## W2Mo3N5 (P-6m2): strain along [0001] under uniaxial stress required for a given density

Calculations with PBE in VASP were used to find at which strain along [0001] under uniaxial stress the density of W2Mo3N5 (P-6m2) came to 11.660 g/cm³, within 0.009 g/cm³. Only the settings 0, +0.8, +1.6 and +2.4 % were open to calculation.

The search began at 0 %, where the calculation gave 11.715 g/cm³. It was known that stretching a crystal usually lowers its density. As the value was too high, +1.6 % was chosen next, and it gave 11.632 g/cm³. A linear estimate from the last two runs gave about +1.06 %, and the calculation was therefore made at +0.8 %, the nearest setting, yielding 11.677 g/cm³. The search ended without a matching setting. Between +0.8 % and +1.6 %, which were adjacent, the results bracketed 11.660 g/cm³ without either lying within the tolerance. The nearest value, 11.677 g/cm³, belonged to +0.8 %. A straight line through both results crossed 11.660 g/cm³ near +1.10 %.

The table below gives every run described above, in the order of execution.

| strain (%) | density (g/cm³) |
|---|---|
| 0 | 11.715 |
| 1.6 | 11.632 |
| 0.8 | 11.677 |